Among 9 crystals of space group C2/m, the search looks for one whose electronic permittivity comes to 3.77, give or take 0.20, calculating candidates one by one with PBEsol in the unnamed plane-wave code. Each candidate's band gap has been calculated before, and those values are collected below.

```
candidate   band gap (eV)
Lu2O3               3.737
WPb2O5              2.873
ScInN2              1.438
MoPb2O5             2.680
Mg2SiGeO6           3.623
CrPb2O5             1.598
MgZn2C3N6           2.341
Sc2Al2InN5          1.730
Na3Y2ScO6           4.340
```

Earlier results for crystals of space group C2/m offer a useful guide: among them, a larger band gap mostly goes with a lower electronic permittivity. That pattern shapes the choice of which candidate to try. The search starts with Lu2O3, which gives 4.56. That is too high, so the next candidate should have a larger band gap: Na3Y2ScO6, with 4.340 eV. It gives 3.71. That falls inside the tolerance, so this is the crystal the search set out to find.